**Looking through crystals of three elements for a crystal of the right band gap**

The question is which of 9 crystals of three elements has a band gap of 1.504 eV, within 0.060 eV. The band gap is calculated for one candidate at a time with r2SCAN in GPAW. The atomic positions and cell shapes were taken from a prior PBE relaxation. The mean atomic mass is already known for every candidate, as listed below.

```
candidate  structure  mean atomic mass (u)
Ta2VN3         P-6m2                 75.81
LiCuCl2         P3m1                 35.35
MgHfZn4        F-43m                 77.39
Ga5SbP4         Imm2                 59.43
Cs2PtC2        P-3m1                 96.98
BaMo2As2      I4/mmm                 95.81
Si2As2O       Cmc2_1                 44.40
Ga3AlAs4        P3m1                 66.98
ScGa5Co       P4/mmm                 64.64
```

To choose the next candidate, it helps that for crystals of three elements a higher mean atomic mass has mostly gone with a smaller band gap in earlier results. The first candidate, Ga5SbP4, gives 0.933 eV. Since the result is too low, I moved to a crystal with a lower mean atomic mass, namely Si2As2O (44.40 u), which gives 1.507 eV. So this is the one, and the search ends after two runs.